Zr3HfO8 (Pmm2): adjusting the shear strain between [100] and [010] to obtain a set band gap

The aim of this part was to find the shear strain between [100] and [010] at which the band gap of Zr3HfO8 (Pmm2) reached 3.944 eV, within 0.009 eV. To answer this, calculations were run with rev-vdW-DF2 in CP2K. The crystal structures used here had been relaxed beforehand with PBEsol. For this question, the available settings were 0, +1.5, +3 and +4.5 %, and each run used one of these values.

The first setting tried was 0 %, and the result was 4.125 eV. Since the first run had been at the end of the available settings and its value was too high, the remaining candidates all lay on one side. Running +3 % next gave 4.037 eV.

The last step had not gone far enough, although the direction was correct. The next run, at +4.5 %, gave 3.946 eV. This was within the tolerance of the target, so the search ended.